## Matching a required longitudinal speed of sound within crystals that contain barium

Goal: pick, from 14 crystals that contain barium, a crystal with a longitudinal speed of sound of 3.9 km/s within 0.1 km/s. The longitudinal speed of sound comes from PBEsol runs in VASP 6.6.1, one candidate at a time.

Each candidate's mean atomic mass is already known and appears below.

```json
[
  {"candidate": "BaCdO2", "structure": "P4/mmm", "mean atomic mass (u)": 70.4},
  {"candidate": "BaZn", "structure": "R-3m", "mean atomic mass (u)": 101.4},
  {"candidate": "Ba4TeS3", "structure": "Pm-3m", "mean atomic mass (u)": 96.6},
  {"candidate": "BaS2", "structure": "C2/c", "mean atomic mass (u)": 67.2},
  {"candidate": "BaSr3Br2N2", "structure": "Pm", "mean atomic mass (u)": 73.5},
  {"candidate": "Ba3PbS4", "structure": "Pm-3m", "mean atomic mass (u)": 93.4},
  {"candidate": "BaB6", "structure": "Pm-3m", "mean atomic mass (u)": 28.9},
  {"candidate": "Ba3SrLi4P4", "structure": "C2/m", "mean atomic mass (u)": 54.3},
  {"candidate": "BaMgGa", "structure": "P4/nmm", "mean atomic mass (u)": 77.1},
  {"candidate": "BaSr3Cl8", "structure": "Pm-3m", "mean atomic mass (u)": 57.0},
  {"candidate": "Ba2NiMoO6", "structure": "Fm-3m", "mean atomic mass (u)": 52.5},
  {"candidate": "Ba2SnPbO6", "structure": "P4/mmm", "mean atomic mass (u)": 69.7},
  {"candidate": "Ba2TiTaO6", "structure": "Fm-3m", "mean atomic mass (u)": 59.9},
  {"candidate": "BaZr2PbO6", "structure": "P4/mmm", "mean atomic mass (u)": 62.3}
]
```

The choice draws on earlier results for crystals that contain barium: where the mean atomic mass is higher, the longitudinal speed of sound is mostly lower.

1. We start with BaZn, which gives 3.0 km/s.
2. Below target. Next comes Ba3PbS4, with a lower mean atomic mass (93.4 u), and the result is 4.1 km/s.
3. From the last two results, a linear estimate gives a mean atomic mass of about 94.9 u. The closest candidate left is Ba4TeS3 (96.6 u), which gives 3.9 km/s.

The target of 3.9 km/s is met by Ba4TeS3 at 3.9 km/s. The search takes three runs.